Our goal is a crystal with a density of 10.5 g/cm³, within 0.2 g/cm³, among 13 crystals of space group P4/mmm. With r2SCAN in VASP, we calculate one candidate at a time until we find one. To guide the choice, the table below lists the mean atomic mass of each candidate, which is already known.

```json
[
  {"candidate": "La2YAlO6", "mean atomic mass (u)": 48.97},
  {"candidate": "KNaTa2O6", "mean atomic mass (u)": 52.00},
  {"candidate": "InPt5P", "mean atomic mass (u)": 160.17},
  {"candidate": "TiVAl2", "mean atomic mass (u)": 38.19},
  {"candidate": "HfNiSi2", "mean atomic mass (u)": 73.34},
  {"candidate": "NaBiS2", "mean atomic mass (u)": 74.02},
  {"candidate": "Ge2Sn2TeSe3", "mean atomic mass (u)": 93.40},
  {"candidate": "HfGa2Ag", "mean atomic mass (u)": 106.45},
  {"candidate": "ZnGa2GeO6", "mean atomic mass (u)": 37.34},
  {"candidate": "ZnNiRu2", "mean atomic mass (u)": 81.55},
  {"candidate": "TiRu2Mo", "mean atomic mass (u)": 86.49},
  {"candidate": "LaGa5Ir", "mean atomic mass (u)": 97.11},
  {"candidate": "Mn2TeSe", "mean atomic mass (u)": 79.11}
]
```

For crystals of space group P4/mmm, earlier results suggest that a higher mean atomic mass mostly goes with a higher density. This trend helps us decide which candidate to try next.

We begin the search with LaGa5Ir, obtaining a density of 8.3 g/cm³.

Too low. A crystal with a higher mean atomic mass should bring us closer, so we try HfGa2Ag with 106.45 u, which gives 10.3 g/cm³.

This matches the target of 10.5 g/cm³, so the search stops after two runs.